At which pressure does the change in volume per atom of ZnHgTeS (R3m) reach -11.0 %, within 0.4 %? Calculations with revPBE+D3(BJ) in VASP answer this. Only the values 2, 4, 6 and 8 GPa can be sampled in the calculations.

We start at 4 GPa. The result is -6.2 %. The value is too high. With one run, the direction is not yet known. A second run at 6 GPa gives -8.6 %. The last two runs, joined by a straight line, point to about 8.0 GPa. At 8 GPa, the nearest available setting, the result is -10.8 %. This is within the tolerance of the target. The search ends here.

For reference, every run is listed below in the order it was made.

| pressure (GPa) | change in volume (%) |
|---|---|
| 4 | -6.2 |
| 6 | -8.6 |
| 8 | -10.8 |